For Au (fcc), the pressure is to be found at which the Drude plasma energy comes to 8.977 eV ± 0.010 eV. Each setting is calculated with PBE in Quantum ESPRESSO. The possible settings for a run are limited to 0, 2, 4 and 8 GPa, so the answer has to be found among these values.

Starting at 0 GPa, the result is 8.757 eV.

At the outer end of the range, the first run fell short of the target. This leaves one direction open, and the protocol continues with 2 GPa. The value obtained there is 8.819 eV.

The last two runs, joined by a straight line, point to roughly 7.1 GPa. The closest setting that can be used is 8 GPa, and it yields 8.979 eV.

The deviation from the target is now within the tolerance. The search therefore ends after three runs.